Identifying, among crystals of two elements, a crystal with a given maximum zone-centre phonon frequency without LO shift

To find which of 10 crystals of two elements reaches a maximum zone-centre phonon frequency without LO shift of 338.5 cm⁻¹ to within 9.0 cm⁻¹, candidates were calculated in turn using PBEsol as implemented in the unnamed plane-wave code.

The candidates and their mean nearest-neighbour distance, as known from earlier calculations, are set out below.

| candidate | mean nearest-neighbour distance (Å) |
|---|---|
| Al5Cu (Pmmm) | 2.7138 |
| Si7Pb5 (P3m1) | 2.5393 |
| Sc3S2 (R-3m) | 2.5490 |
| SrO (rock salt) | 2.5612 |
| LiAl (Fd-3m) | 2.7365 |
| Nb2Ru (I4/mmm) | 2.7416 |
| Ga2S3 (Cc) | 2.2485 |
| AgAu4 (R-3m) | 2.8676 |
| ScC (rock salt) | 2.3162 |
| Al3In (P-6m2) | 2.8634 |

Earlier results for crystals of two elements show that those with a larger mean nearest-neighbour distance mostly have a lower maximum zone-centre phonon frequency without LO shift, and this trend guided the choice.

Starting with Al3In, the calculation gives a maximum zone-centre phonon frequency without LO shift of 294.7 cm⁻¹.

The result lies below the target, and the search moves to a smaller mean nearest-neighbour distance. For Nb2Ru (2.7416 Å) the calculation yields 247.2 cm⁻¹.

The result for Nb2Ru moved away from the target, contrary to the rule of thumb, which shows that the mean nearest-neighbour distance is not the only factor. Since the value falls short of the target, the next candidate is Si7Pb5, whose mean nearest-neighbour distance is smaller at 2.5393 Å. Its result is 445.9 cm⁻¹.

Drawing a straight line through the last two points suggests a mean nearest-neighbour distance of roughly 2.6486 Å, and Al5Cu, at 2.7138 Å, is the closest candidate left. Its value is 332.7 cm⁻¹.

This crystal is therefore the one that was sought, and the search ended there.